Using PBEsol in GPAW, we go through 11 crystals of space group P3 one by one, looking for a band gap of 4.8 eV within 0.2 eV.

The table below lists the mean atomic mass of each candidate, which is already known.

| candidate | mean atomic mass (u) |
|---|---|
| Ni3SeS | 57 |
| Ti3GeO8 | 29 |
| ZrHf4Ta5Si6 | 117 |
| ZrHf2W3N6 | 90 |
| HfSi3O8 | 33 |
| Zr2SiGeO8 | 34 |
| ZrSi3O8 | 25 |
| HfSi2GeO8 | 36 |
| Ta3NbCr2N6 | 69 |
| CsRbNa2Be2F8 | 31 |
| TiSi3O8 | 22 |

For crystals of space group P3, earlier calculations suggest that the mean atomic mass and the band gap tend to move in opposite directions: a higher mean atomic mass mostly means a smaller band gap. That guides which candidate to try. The first candidate is ZrHf2W3N6, and its band gap comes out as 0.0 eV. Too low a value calls for a lower mean atomic mass. The candidate HfSi3O8, with 33 u, is calculated next and gives 5.1 eV. Drawing a straight line through the last two points, the target should sit at a mean atomic mass near 36 u. The closest remaining candidate is HfSi2GeO8 at 36 u, which gives 4.4 eV. That is too low, so a crystal with a lower mean atomic mass is next: Zr2SiGeO8, whose mean atomic mass is 34 u. It gives 4.7 eV. That matches the target of 4.8 eV, and the search ends after four runs.